The minimum direct gap of Na2BrCl (R-3m) was to be brought to 4.404 eV, within 0.020 eV, by choice of the biaxial strain in the (10-10) plane. The runs used PBE+D3(BJ) in SIESTA 5.4.2. Runs were possible only at the following settings: -1, 0, +1 and +2 %.

A first run at +1 % gave 4.362 eV.

Too low so far. One run alone could not show the direction, and a second was made at 0 %, with 4.454 eV. The search stopped here with no setting inside the tolerance. The target, 4.404 eV, lay between the results of the adjacent settings 0 % and +1 %, and neither was within the tolerance. Of the two, +1 % was closer, with 4.362 eV. A straight line between the results met the target at about +0.5 %.